Aim: the biaxial strain in the (010) plane that brings the volume per atom of VReMo2S8 (Pmm2) to 16.191 Å³, within 0.040 Å³. Method: LDA in SIESTA 5.4.2. The set of settings I can compute is fixed to 0, +1, +2 and +3 %, and no other setting can be checked.

I start at +1 %. The result is 16.477 Å³. The result so far is too high. Since stretching a crystal usually gives it more volume, I move to 0 %, which gives 16.197 Å³. This is close enough to 16.191 Å³, so no further run is needed.